At which pressure does GaBPN (P3m1) have a mean nearest-neighbour distance of 1.764 Å, to within 0.003 Å? Calculations with WC in SIESTA are used to answer this. Runs are possible only at the following settings: 0, 5, 10 and 15 GPa.

Starting at 0 GPa, the calculation gives 1.784 Å.

The value so far is too high. Because pressure usually brings the atoms closer together, the next run uses 5 GPa, which gives 1.769 Å.

Going further in the same direction, the run at 15 GPa gives 1.744 Å.

With the target between the values at 5 GPa and 15 GPa, a run at 10 GPa follows, giving 1.756 Å.

The search ends without a setting that meets the tolerance. Results for the neighbouring settings 5 GPa and 10 GPa bracket 1.764 Å, yet both miss it. Closest is 5 GPa, with 1.769 Å, and linear interpolation places the target near 6.9 GPa.